The thickness of a hydrogen-capped film with (110) faces is sought at which the minimum direct gap of SiGe (zinc blende) comes to 1.169 eV, to within 0.050 eV. Runs use PBE with CP2K. Calculations are available only at 3.9, 5.9, 7.8 and 9.8 Å.

Starting at 5.9 Å, the run gives 1.590 eV. Above target, direction unknown: a run at 9.8 Å gives 1.142 eV. This meets the target: at 9.8 Å the result is 1.142 eV, after two runs.